The workflow calculates the electron affinity of 9 films with (100) faces that contain oxygen, one at a time. It stops when a result lies within 0.1 eV of 6.6 eV. The calculations use LDA in VASP. The crystal structures were relaxed beforehand with PBEsol. Earlier calculations provide the starting data. The table lists the band gap for each candidate.

| candidate | crystal structure | film | band gap (eV) |
|---|---|---|---|
| Al2O3(100) | C2/m | 11.5 Å | 4.374 |
| MgTa2O6(100) | P4_2/mnm | 7.1 Å | 3.104 |
| HfSnO4(100) | Cmmm | 10.2 Å | 1.090 |
| La2AlGaO6(100) | I4/m | 10.8 Å | 3.238 |
| GaInO3(100) | C2/m | 12.7 Å | 1.777 |
| AlNO4(100) | P2_1 | 3.9 Å | 5.039 |
| SnO2(100) | P4_2/mnm | 4.8 Å | 1.758 |
| SiGeO4(100) | P-42_1m | 4.3 Å | 3.028 |
| AlGaO3(100) | C2/m | 17.5 Å | 3.103 |

In earlier results for films with (100) faces that contain oxygen, the band gap and the electron affinity mostly move in opposite directions. Candidates with a larger band gap are therefore expected to have a smaller electron affinity. This guides the choice.

The search begins with La2AlGaO6(100), which gives an electron affinity of 3.3 eV.

The target is higher than this result. The next choice is HfSnO4(100), whose band gap is smaller, at 1.090 eV. It gives 6.5 eV.

The target of 6.6 eV is met by this crystal. The search stops after two runs.